Calculations with GFN1-xTB in tblite serve to find the biaxial strain in the (100) plane at which the volume per atom of Si3Ge3SnC (Cm) equals 20.797 Å³ within 0.020 Å³. Calculations are available only at 0, +0.5, +1 and +1.5 %.

A first calculation at 0 % gives 20.529 Å³. The value so far is too low. Since stretching a crystal usually gives it more volume, the next setting is +0.5 %, which gives 20.663 Å³. By a linear estimate from the last two runs, the target lies at about +1.00 %. The nearest setting, +1 %, yields 20.795 Å³. This lies within the tolerance, and the search ends after three runs.